## Which of the crystals that contain beryllium has the wanted density

Which of 9 crystals that contain beryllium has a density of 6.976 g/cm³, within 0.200 g/cm³? The density is calculated for one candidate at a time. The calculations use LDA in VASP. The table below shows the known mean atomic mass of each candidate.

```
candidate           mean atomic mass (u)
ZnBeGe2As2P2 (C2)                  53.93
ZnBe3Se4 (P-43m)                   51.04
LiBe2SiGe (P4/nmm)                 25.14
BeAu (P2_13)                      102.99
BeSe (zinc blende)                 43.99
BeCl2 (fluorite)                   26.64
BePbTeS (R3m)                      93.97
HfBe5 (P6/mmm)                     37.26
Zn3Be3FeCo (P-4m2)                 42.24
```

The choice is guided by earlier results. In crystals that contain beryllium, the mean atomic mass and the density mostly rise together. A higher mean atomic mass points to a higher density.

The search begins with LiBe2SiGe. The density is 3.090 g/cm³.

Too low. The next candidate needs a higher mean atomic mass. That is ZnBeGe2As2P2, at 53.93 u. Its result is 4.652 g/cm³.

Draw a straight line through the last two results. It reaches the target near a mean atomic mass of 96.76 u. The closest remaining candidate is BePbTeS, with 93.97 u. Its result is 7.114 g/cm³.

This crystal meets the target of 6.976 g/cm³. The search is complete.